The aim here is to find the thickness of a film with (110) faces that gives AgGaS2 (I-42d) a minimum direct gap of 1.94 eV, within 0.01 eV. All runs use PBE+D3(BJ), in SIESTA 5.4.2. The crystal structures had been relaxed with r2SCAN before these calculations. Runs are available only at 6, 8, 10 and 12 Å.

A first run is made at 6 Å. The result is 2.08 eV. Too high a result at the end of the range leaves only one direction open. The first run gave such a result. The next run therefore uses 8 Å. It yields 2.04 eV. The last step went the right way, but not far enough. The next run is at 10 Å, further on. It gives 1.94 eV. With this, the target is reached. Three runs were needed in total.